### Finding a crystal with a given Fermi velocity among crystals that contain tin

Among 10 crystals that contain tin, I searched for one whose Fermi velocity is 10.916 ×10⁵ m/s to within 0.300 ×10⁵ m/s. Each candidate was calculated separately with PBE in the unnamed plane-wave code.

The table below gives the mean nearest-neighbour distance of each candidate, taken from earlier calculations.

```
candidate          mean nearest-neighbour distance (Å)
SnAs (rock salt)                                 2.902
GaSn (NiAs type)                                 2.945
HgGeSnO (R3m)                                    2.284
Fe3Sn (Fm-3m)                                    2.606
TaGeSnC (Pmm2)                                   2.257
ZnSn (I-4m2)                                     2.844
SnGeSiC (Pmm2)                                   2.126
YSn3 (Cu3Au type)                                3.341
Cu2AgSn (P4/mmm)                                 2.789
ZnSnO2 (P-6m2)                                   2.232
```

Among crystals that contain tin, earlier results indicate that a larger mean nearest-neighbour distance usually comes with a higher Fermi velocity. This tells me which candidate to try. I started with TaGeSnC and obtained 4.565 ×10⁵ m/s. Since the value falls short of the target, I took SnAs, whose mean nearest-neighbour distance is larger at 2.902 Å. The result was 14.238 ×10⁵ m/s. By a linear estimate from the last two results, the target corresponds to a mean nearest-neighbour distance near 2.680 Å. The closest candidate left is Fe3Sn, at 2.606 Å. It gave 3.303 ×10⁵ m/s. Linear estimate: mean nearest-neighbour distance of about 2.812 Å. Nearest remaining candidate: Cu2AgSn, 2.789 Å. Result: 10.813 ×10⁵ m/s. This is the crystal the search was meant to find, and no further candidates need checking.